To find the pressure that brings the density of BaCa2Ti3O9 (Cmmm) to 4.95 g/cm³, within a tolerance of 0.01 g/cm³, a sequence of LDA calculations was run with SIESTA. Only the settings 0, 1.5, 3, 4.5 and 6 GPa are accessible to the calculations, which restricts the comparison to these points.

The search begins at 0 GPa, where the result is 4.87 g/cm³. The result so far was too low, and since pressure raises the density, the next run used 3 GPa, which gave 4.95 g/cm³. The result is therefore close enough to the target, and the search concluded after two runs.